### Tuning the transverse strain of Hf3Nb4C3N4 (Cm) by strain along [010] under uniaxial stress

At which strain along [010] under uniaxial stress does the transverse strain of Hf3Nb4C3N4 (Cm) come to 0.269 %, within 0.030 %? We answer this with calculations using PBEsol in SIESTA. The setup permits runs at -1, -0.5, +0.5 and +1 %. No intermediate or further settings enter the calculation.

The first run, at +1 %, gives −0.253 %. So far the value is too low. We know that a crystal that is stretched in one direction usually shrinks across it. The next run therefore uses +0.5 % and returns −0.130 %.

A linear estimate from the last two runs places the target near −1.12 %. We run at −1 %, the closest setting available, and obtain 0.253 %. We accept −1 %, which gives 0.253 % and thus meets the target after three runs.